**Formation energy among crystals of space group R3m**

Problem: find one of 9 crystals of space group R3m with a formation energy of -0.2900 eV/atom, allowing 0.0100 eV/atom. Calculations use vdW-DF-C09 in SIESTA, one candidate at a time. From earlier calculations, the candidates have the following volume per atom:

| candidate | volume per atom (Å³) |
|---|---|
| GaInSbAs | 29.346 |
| Ge5Pb3 | 28.599 |
| Al2PN | 15.291 |
| In5As2P3 | 27.104 |
| BSbAsP | 18.644 |
| In8SbAs2P5 | 27.718 |
| Cu5SeS4 | 17.916 |
| Ge5Sn3 | 28.080 |
| InGeSbSe4 | 24.822 |

For crystals of space group R3m, earlier results indicate that the formation energy is mostly higher where the volume per atom is larger. The choice of candidates follows this trend.

The first run concerns Ge5Pb3 and gives 0.2134 eV/atom.

The value exceeds the target, so the choice moves to a smaller volume per atom. BSbAsP (18.644 Å³) gives -0.0092 eV/atom.

This result is too high. A crystal with a smaller volume per atom is tried next. That is Al2PN, with a volume per atom of 15.291 Å³. It gives -0.7992 eV/atom.

A linear estimate based on the last two runs points to a volume per atom of about 17.452 Å³. Cu5SeS4, at 17.916 Å³, is the nearest remaining choice and gives -0.1659 eV/atom.

The search stops here after four runs. The rule and the data collected up to this point place the volume per atom of the wanted crystal between 15.291 Å³ and 17.916 Å³, and none of the remaining candidates falls in that range. Of all results, Cu5SeS4's value of -0.1659 eV/atom came closest.